# Searching crystals that contain germanium for a target transverse speed of sound

We search 11 crystals that contain germanium for a transverse speed of sound of 2.16 km/s, with a tolerance of 0.06 km/s, calculating one candidate at a time with PET-OMAD-S in UPET.

From previous calculations we already know the mean nearest-neighbour distance of each candidate. These values are collected in the following table.

<table>
<tr><th>candidate</th><th>mean nearest-neighbour distance (Å)</th></tr>
<tr><td>Ge2SnSe2S (P3m1)</td><td>2.6904</td></tr>
<tr><td>Ge4Sn2Pb3C (Imm2)</td><td>2.5772</td></tr>
<tr><td>HfPtGe (half-Heusler)</td><td>2.6436</td></tr>
<tr><td>CaScGeH (P-6m2)</td><td>2.3649</td></tr>
<tr><td>Si4Ge6SnPb (Pm)</td><td>2.4257</td></tr>
<tr><td>Zr2SiGe (P2_1/m)</td><td>2.6290</td></tr>
<tr><td>TiTaSi2Ge2 (F222)</td><td>2.5686</td></tr>
<tr><td>GeSnSbCl (Amm2)</td><td>2.9000</td></tr>
<tr><td>Si5GeSn2 (P1)</td><td>2.4127</td></tr>
<tr><td>Ta12Si2GeSn (Fm-3)</td><td>2.6230</td></tr>
<tr><td>Ge7Sn3 (R3m)</td><td>2.5322</td></tr>
</table>

In earlier results for crystals that contain germanium, crystals with a larger mean nearest-neighbour distance have usually had a lower transverse speed of sound. The search makes use of this trend. The search begins with Ta12Si2GeSn, for which the result is 2.36 km/s. To bring the value down, we pick a crystal with a larger mean nearest-neighbour distance: Ge2SnSe2S, at 2.6904 Å. This gives 2.14 km/s. This is the crystal we were looking for, so the search stops here.